This search looks for the biaxial strain in the (110) plane at which the strain normal to the plane of Rh (fcc) comes to -1.0 %, to within 0.1 %. AM05 calculations, run in VASP 6.6.1. Runs are possible only at -2, -1, +1 and +2 %.

First run at -1 % gives 0.6 %. Current result: too high. Because a crystal that is stretched in a plane usually gets thinner across it, +2 % is the setting to try next. The run gives -1.0 %. This result is close enough to -1.0 %, and the search ends.